This section records a search for the biaxial strain in the (001) plane at which the mean nearest-neighbour distance of Hg5Te3Se2 (C2) equals 2.764 Å to within 0.001 Å. All runs used SevenNet-0 in SevenNet. Calculations are possible at -3, -1.5, 0, +1.5 and +3 % only, and at no other setting.

I started at 0 %, which gives 2.770 Å. So far the value is too high. Since stretching a crystal usually moves its atoms apart, I moved to -1.5 %, which gives 2.763 Å. The result meets the target of 2.764 Å within the tolerance, so the search ends after two runs.